At which biaxial strain in the (001) plane does AlGaIn6N8 (Pm) have a volume per atom of 14.65 Å³? Tolerance 0.02 Å³. Runs use PBE in VASP. The available settings are -1.5, -1, -0.5 and 0 %. Nothing in between can be run.

Run 1, at 0 %, gives 14.85 Å³.

Value too high at this point. Stretching a crystal usually gives it more volume, so we try −0.5 % next. The run gives 14.75 Å³.

From a straight line through the last two results: about −1.00 %. Nearest setting, −1 %, gives 14.64 Å³.

Close enough to 14.65 Å³. Search done after three runs.